**GeO2 (P4_2/mnm): finding the biaxial strain in the (001) plane for a given volume per atom**

The volume per atom of GeO2 (P4_2/mnm) is to be brought to 9.296 Å³, within 0.020 Å³, by choosing the biaxial strain in the (001) plane. Each run is a rigid-ion Morse calculation in LAMMPS. Only -1.6, -0.8, 0, +0.8 and +1.6 % may be used as settings for the runs.

Run 1 at 0 %: 9.404 Å³. The value so far is too high. Since stretching a crystal usually gives it more volume, the next setting to try is −0.8 %, which gives 9.303 Å³. That lies within the tolerance, and the search is complete after two runs.